Here we have 10 films with (110) faces, and we look for one with a maximum atomic spin moment of 1.80 μB, within 0.07 μB. The maximum atomic spin moment is calculated for one candidate at a time with WC in GPAW 26.7.0. The crystal structures themselves come from an earlier relaxation with PBEsol, a separate method.

The table below lists the density of states near the Fermi level for each candidate, taken from earlier calculations.

```
candidate      crystal structure                    film  DOS within 0.2 eV of the Fermi level (states/eV per atom)
FeCo2Ru(110)                   –  8 Å, Ru at the surface                                                      1.042
Ni(110)                      fcc                   7.3 Å                                                      1.739
AlCoCu(110)         half-Heusler                   5.8 Å                                                      0.846
MnCoNiPd(110)               Pmm2                   8.5 Å                                                      0.980
MnAl2Cu(110)              P4/mmm                   7.9 Å                                                      0.569
FeCo2Pt(110)                   –  8 Å, Pt at the surface                                                      1.096
FeCo(110)                      –  8 Å, Fe at the surface                                                      0.752
MnFe3(110)                P4/mmm                   7.8 Å                                                      1.184
FeRu2Sn(110)             Heusler                   8.7 Å                                                      1.038
MnFeCo2(110)                   –  8 Å, Mn at the surface                                                      0.808
```

To choose well, we use what earlier results show for films with (110) faces, namely that a higher density of states near the Fermi level mostly comes with a smaller maximum atomic spin moment.

1. Our first candidate, MnFeCo2(110), gives 3.17 μB.
2. To bring the value down, we go to a crystal with a higher density of states near the Fermi level: MnFe3(110), at 1.184 states/eV per atom. This gives 2.43 μB.
3. Too high. So we look for a higher density of states near the Fermi level and choose Ni(110), at 1.739 states/eV per atom. Its result is 0.79 μB.

Here the search comes to an end without a hit. To see why, look at the range: based on what we have computed and the rule behind the search, the density of states near the Fermi level should sit between 1.184 states/eV per atom and 1.739 states/eV per atom. Every candidate still left lies outside it. Of the crystals we did compute, MnFe3(110) came closest, with 2.43 μB.